### Setting the biaxial strain in the (001) plane for a given in-plane stress of EuH2 (Pnma)

It is to be determined at which biaxial strain in the (001) plane an in-plane stress of -1.5 GPa ± 0.1 GPa is obtained for EuH2 (Pnma). PBEsol calculations are run in VASP for this. No settings other than -1.5, -0.75, +0.75 and +1.5 % are accessible for the runs.

A starting run at +1.5 % yields 1.4 GPa. Because more stretching needs more tensile stress, a value that is too high indicates on which side the next setting should lie. The setting -0.75 % was taken and yielded -0.8 GPa. About -1.47 % is obtained as a linear estimate from the last two runs. -1.5 % is the nearest setting available, and -1.5 GPa is found there. With this, the target of -1.5 GPa is met within the tolerance, and the search is ended.